# Tuning the uniaxial stress of Zr2TiNbSi4 (Pmmm) by strain along [001] under uniaxial stress

The goal is a uniaxial stress of 0.707 GPa for Zr2TiNbSi4 (Pmmm), within 0.100 GPa. We vary the strain along [001] under uniaxial stress and calculate with PBE in CP2K 2026.2. Calculations are available only at -1, -0.5, +0.5 and +1 %.

Run one uses -0.5 % and gives -0.630 GPa.

So far the value is too low. The next setting is +0.5 %, chosen because more stretching needs more tensile stress. It gives 0.637 GPa.

It matches the target of 0.707 GPa within the tolerance. No further runs are needed.